Setting the density of FePd3 (Cu3Au type) through the biaxial strain in the (001) plane

The biaxial strain in the (001) plane is sought at which the density of FePd3 (Cu3Au type) reaches 11.02 g/cm³, within 0.01 g/cm³. This is answered by calculations with MEAM in LAMMPS 22 Jul 2025. Only the settings -1.2, 0, +1.2 and +2.4 % are available for runs.

The first run is made at +2.4 %. It gives 10.81 g/cm³. The present value is too low. The side to search is set by a known relation: stretching a crystal usually lowers its density. Accordingly 0 % is used. It yields 10.95 g/cm³. By a linear estimate, about -1.2 % is needed. This is rounded to -1.2 %. There, 11.02 g/cm³ is obtained. The result is close enough to 11.02 g/cm³, and the search is complete.

The table below lists each run from the text above. The order is that in which the runs were made.

\begin{tabular}{lr}
\hline
strain (\%) & density (g/cm³) \\
\hline
2.4 & 10.81 \\
0 & 10.95 \\
-1.2 & 11.02 \\
\hline
\end{tabular}